Which biaxial strain in its plane gives ZrTiSn2S8 (single layer) a film height of 3.06 Å, within 0.01 Å? Runs with LDA in CP2K 2026.2 are used to find it. Runs are available only at -3, -1.5, 0, +1.5 and +3 %.

The first run, at 0 %, gives 2.97 Å. This is below the target. A second run at +1.5 % is needed to see the trend. It gives 2.92 Å. From a straight line through the last two runs, the target lies at about −2.7 %. At −3 %, the nearest setting, the result is 3.06 Å. No further runs are needed. The tolerance is met.